### A search for formation energy among crystals of 5 elements

Target: a formation energy of -1.098 eV/atom, within 0.090 eV/atom. Candidates: 10 crystals of 5 elements. Method: PBEsol in VASP 6.6.1, one calculation per candidate.

Each candidate's volume per atom is available from earlier work, summarised here:

```
candidate       structure  volume per atom (Å³)
MgCd4HgSe3S3           Cm                  26.2
Sc2Al4GaInO12          P1                  11.1
Ba2Ca2Fe3HgO8      P4/mmm                  14.3
CuAg2C3S3N3            Cm                  19.8
Sn5Pb3Te4Se2S2         P1                  28.8
Li4CuAgAu2O4         Fmm2                  12.6
Al3GaInAs2P3           Pm                  22.3
AlGaIn2As2P2         Fmm2                  24.0
Sr6Li2SbAsO12         R-3                  13.5
HfWSiGeO8            Imm2                  10.2
```

Among crystals of 5 elements, a larger volume per atom has mostly gone with a higher formation energy in earlier results. That is used here to pick candidates.

First up is MgCd4HgSe3S3, which gives -0.631 eV/atom. That is too high, so a crystal with a smaller volume per atom is next: AlGaIn2As2P2, whose volume per atom is 24.0 Å³. It gives -0.292 eV/atom. Contrary to the rule of thumb, AlGaIn2As2P2 moved the result away from the target. Other factors besides volume per atom are at work, so the search continues. Since we are above the target, we look for a smaller volume per atom. For CuAg2C3S3N3 it is 19.8 Å³, and the result is 0.223 eV/atom. Against the rule of thumb, CuAg2C3S3N3 took the result further from the target. Clearly volume per atom is not the whole story, and we continue. As the value is too high, the next candidate should have a smaller volume per atom. For Li4CuAgAu2O4, with 12.6 Å³, the calculation gives -1.081 eV/atom. This crystal fits the target, and the search ends here.